### Search for the thickness of a film with (110) faces that sets the minimum direct gap of SrCaSbI (P4/mmm)

For SrCaSbI (P4/mmm), the thickness of a film with (110) faces is sought at which the minimum direct gap equals 0.253 eV to within 0.030 eV. Each run uses PBE+D4 in CP2K. Calculations are available only at 6.6, 9.9, 13.2 and 16.5 Å.

We start at 9.9 Å, which gives 0.477 eV.

This lies above the target, and the direction is not yet known. The second run, at 13.2 Å, gives 0.381 eV.

The last step went in the right direction but not far enough, so the next run is at 16.5 Å. It gives 0.255 eV.

The result lies within the tolerance, so the search stops here.

The table below lists all runs described above, in the order in which they were performed.

| thickness (Å) | minimum direct gap (eV) |
|---|---|
| 9.9 | 0.477 |
| 13.2 | 0.381 |
| 16.5 | 0.255 |